For MnCl2 (R-3m), I determine with rev-vdW-DF2 calculations in VASP 6.6.1 the biaxial strain in the (001) plane at which the band gap comes to 1.61 eV within 0.01 eV. I could only run calculations at -1.2, 0, +1.2 and +2.4 %, so the answer is restricted to these settings.

The initial run at 0 % gives a value of 1.68 eV. The value so far exceeds the target. To find the right direction, I make a second run at +1.2 % and find 1.75 eV.

A straight line through the last two runs reaches the target at about −1.2 %. The nearest available setting is −1.2 %, which gives 1.61 eV. This is close enough to 1.61 eV to meet the tolerance, and I stopped there.